There are 10 films that contain gallium to choose from. We want one with an electron affinity of 4.454 eV, give or take 0.030 eV. We calculate one candidate at a time with PBE in ABINIT. We already have the band gap for each candidate from earlier calculations. Here they are.

```json
[
  {"candidate": "GaP(110)", "crystal structure": "zinc blende", "film": "9.7 Å", "band gap (eV)": 1.045},
  {"candidate": "Ga3AlAs4(11-20)", "crystal structure": "P3m1", "film": "10.1 Å", "band gap (eV)": 1.228},
  {"candidate": "Al2Ga3As3P2(11-20)", "crystal structure": "R3m", "film": "6.0 Å", "band gap (eV)": 0.405},
  {"candidate": "AgGaS2(110)", "crystal structure": "I-42d", "film": "4.1 Å", "band gap (eV)": 2.436},
  {"candidate": "AlGaIn2N4(010)", "crystal structure": "Cm", "film": "6.7 Å", "band gap (eV)": 1.043},
  {"candidate": "MgAlGaO4(11-20)", "crystal structure": "R3m", "film": "6.3 Å", "band gap (eV)": 2.470},
  {"candidate": "AlGa2P3(11-20)", "crystal structure": "P3m1", "film": "7.8 Å", "band gap (eV)": 1.341},
  {"candidate": "Al3GaO6(100)", "crystal structure": "–", "film": "12 Å, Ga at the surface", "band gap (eV)": 3.540},
  {"candidate": "Al2Ga2AsP3(010)", "crystal structure": "Cm", "film": "3.9 Å", "band gap (eV)": 2.040},
  {"candidate": "AlGaInP3(010)", "crystal structure": "Cm", "film": "8.0 Å", "band gap (eV)": 1.442}
]
```

I used a trend from earlier results for films that contain gallium. In these, a larger band gap mostly comes with a smaller electron affinity.

First we calculate Al2Ga2AsP3(010). It gives 3.757 eV. Since the result is too low, we look for a smaller band gap. AlGaIn2N4(010) has 1.043 eV. Its result is 4.439 eV. It meets the target within the tolerance. The search needed two runs to find this crystal.